Adjusting biaxial strain in the (010) plane to obtain a given mean nearest-neighbour distance for GeSnN2 (Ima2)

This section determines the biaxial strain in the (010) plane at which GeSnN2 (Ima2) attains a mean nearest-neighbour distance of 1.9655 Å, within 0.0020 Å, using PBE calculations carried out in GPAW 26.7.0. Calculations are available at -3, -1.5, 0, +1.5 and +3 % and at no other settings.

Starting at 0 % gives a value of 1.9788 Å. With the current result too high, the next step follows from the fact that stretching a crystal usually moves its atoms apart. That step is -3 %, and its value is 1.9552 Å. A linear estimate from the last two results puts the target near -1.7 %. The closest setting that can be used is -1.5 %, where the result is 1.9666 Å. The target of 1.9655 Å is thereby met within the tolerance, after three runs in all.